Finding the pressure that gives Al3Pt2 (P-3m1) a target lattice parameter c

The aim of this search is to find the pressure at which the lattice parameter c of Al3Pt2 (P-3m1) reaches 5.15 Å, within 0.01 Å. Each run is a MACE-MPA-0 calculation in MACE. Runs are available only at the following settings: 0, 5, 10 and 15 GPa.

A first run is made at 0 GPa. It gives 5.22 Å. The current result is too high. Since pressure usually shortens the lattice parameters, the next setting is chosen on the side that corrects this, which is 5 GPa. It gives 5.19 Å. A straight line through the last two runs reaches the target at about 11.7 GPa. The nearest available setting is 10 GPa, which gives 5.15 Å. That is close enough to the target of 5.15 Å, and the search stops after three runs.